To find the share of Se replaced by S at which Bi2Se3 (Pnma) has a formation energy of -0.360 eV/atom, within 0.002 eV/atom, a series of PBEsol calculations was run in the unnamed plane-wave code. Only the settings 0, 33.3, 66.7, 83.3 and 100 % were available for the runs.

The search begins at 66.7 %, with a result of -0.393 eV/atom. To learn which way the value moves, a second run is made at 0 %, since the result so far is too low. This run gives -0.361 eV/atom. Since this falls within the tolerance, the search is finished.